# Finding the biaxial strain in the (001) plane that gives AlGaWO6 (P-42_1m) a chosen band gap

Our task is to find the biaxial strain in the (001) plane at which AlGaWO6 (P-42_1m) has a band gap of 1.31 eV, within 0.01 eV. Calculations with revPBE, run in VASP, will answer it. Before these calculations, the structures were relaxed with a different method, PBE. The choice is restricted to -1, -0.5, 0, +0.5 and +1 %, since these are the only settings at which a run can be made.

Our first calculation is made at 0 %. It gives 1.27 eV. This is too low, and a single run does not tell us which way to go. A second run at -1 % gives 1.20 eV. A straight line through the last two runs reaches the target at about +0.57 %. The nearest setting available is +0.5 %, which gives 1.30 eV. This result lies within the tolerance, which completes the search.